Selecting crystals of space group Cm that contain nitrogen by minimum direct gap

We calculate the minimum direct gap of 8 crystals of space group Cm that contain nitrogen one after the other with WC in SIESTA, until a value lies within 0.07 eV of 0.67 eV. For each candidate, the volume per atom is known from earlier calculations:

| candidate | volume per atom (Å³) |
|---|---|
| KNO2 | 18.7 |
| AlGa2N3 | 11.2 |
| Ga5InN6 | 12.2 |
| TaNbN2 | 10.7 |
| Ga4N3F3 | 11.1 |
| ScAlIn2N4 | 14.0 |
| Al5InN6 | 11.3 |
| Sc5InN6 | 13.5 |

Earlier results for crystals of space group Cm that contain nitrogen show that those with a larger volume per atom mostly have a larger minimum direct gap. This guides the choice of candidates.

We start with Ga4N3F3: 0.83 eV.

The result exceeds the target. Moving to a smaller volume per atom, we take TaNbN2 (10.7 Å³), which gives 0.70 eV.

This value matches the target of 0.67 eV within the tolerance, so the search ends with this crystal.